Calculations with PBE in GPAW 26.7.0 were run to find the biaxial strain in the (001) plane that brings the mean nearest-neighbour distance of YAl2 (cubic Laves) to 2.9303 Å, within 0.0020 Å. At present, runs can be set up at -1, -0.5, 0, +0.5 and +1 % only.

At -1 %, the first run gives 2.9156 Å.

So far the value is too low. Since stretching a crystal usually moves its atoms apart, the next setting lies on the side that corrects this, and 0 % gives 2.9436 Å.

The last two runs, joined by a straight line, point to about -0.48 %. Taking the nearest setting, -0.5 %, gives 2.9296 Å.

The target of 2.9303 Å is met within the tolerance, and no further runs are needed.